## Selecting from crystals with the half-Heusler structure by band gap

Among 12 crystals with the half-Heusler structure, we look for a band gap of 2.334 eV, allowing a tolerance of 0.090 eV. The band gap is computed with HSE06 in VASP 6.6.1, one candidate at a time. Prior to these calculations, the structures were relaxed with LDA. As a guide, the known values of the mean atomic mass are listed below for each candidate.

```
candidate	mean atomic mass (u)
TiPtSi	90.3
ScPtSb	120.6
CeTeO	94.6
YPtBi	164.3
LaPtBi	181.0
ScPdSb	91.0
LiZnN	28.8
CeSeO	78.4
ScNiSb	75.1
LuPtBi	193.0
HfPtGe	148.7
CeSO	62.7
```

In crystals with the half-Heusler structure, as earlier results show, those with a higher mean atomic mass mostly have a smaller band gap. The search is directed accordingly.

The first candidate is CeTeO, with a band gap of 1.556 eV.

Because this is too low, the search moves to CeSO, a crystal with a lower mean atomic mass of 62.7 u. Its result is 2.332 eV.

The search thus ends with this crystal, which meets the target within the tolerance.